Pressure and the lattice parameter a of GeBi3SbTe7 (P3m1)

We seek the pressure at which GeBi3SbTe7 (P3m1) has a lattice parameter a of 4.3382 Å, within 0.0050 Å. The answer comes from rev-vdW-DF2 calculations in Quantum ESPRESSO. We can compute results at 0, 1, 2 and 4 GPa, and at no other setting.

First, a run at 4 GPa. It gives 4.2567 Å. The value so far is too low. It is known that pressure usually shortens the lattice parameters. The next run therefore used 2 GPa and gave 4.3075 Å. A linear estimate from the last two runs points to about 0.8 GPa. We run the closest setting, 1 GPa, and get 4.3352 Å. This is within the tolerance, and the search ends.